Among 12 crystals of space group P-6m2 that contain germanium, we looked for one with a shear modulus of 83.55 GPa, within 3.00 GPa. The shear modulus was calculated with PET-OMat-S in UPET, candidate by candidate. Earlier work had computed the formation energy for all candidates. The values follow.

<table>
<tr><th>candidate</th><th>formation energy (eV/atom)</th></tr>
<tr><td>Cr4AlGeC2</td><td>-0.16</td></tr>
<tr><td>Cr2Co2SiGe</td><td>-0.22</td></tr>
<tr><td>Fe2SiGe</td><td>-0.24</td></tr>
<tr><td>Co5Ni2SiGe3</td><td>-0.20</td></tr>
<tr><td>Ni4HgGe</td><td>0.05</td></tr>
<tr><td>Ta4AlGeC2</td><td>-0.54</td></tr>
<tr><td>Cd3Ge3B2C2</td><td>0.88</td></tr>
<tr><td>NiPd2PtGe2</td><td>-0.35</td></tr>
<tr><td>Fe3Ge2</td><td>-0.07</td></tr>
<tr><td>Al2Ni7Ge2</td><td>-0.36</td></tr>
<tr><td>NbCo6Si2Ge4</td><td>-0.34</td></tr>
<tr><td>InNi4Ge</td><td>-0.11</td></tr>
</table>

Among crystals of space group P-6m2 that contain germanium, a higher formation energy had mostly gone with a lower shear modulus in earlier results. We used this to choose.

First came Cr2Co2SiGe. Its shear modulus was 72.33 GPa.

Too low. The next candidate needed a lower formation energy. NbCo6Si2Ge4 had -0.34 eV/atom and gave 105.82 GPa.

A straight line through the last two results put the target at a formation energy of about -0.26 eV/atom. Of the crystals left, Fe2SiGe came nearest, with -0.24 eV/atom. It gave 87.49 GPa.

The search ended without a match. The results so far and the search rule put the wanted formation energy between -0.24 eV/atom and -0.22 eV/atom. No untried candidate lay in that range. The closest result was that of Fe2SiGe, at 87.49 GPa.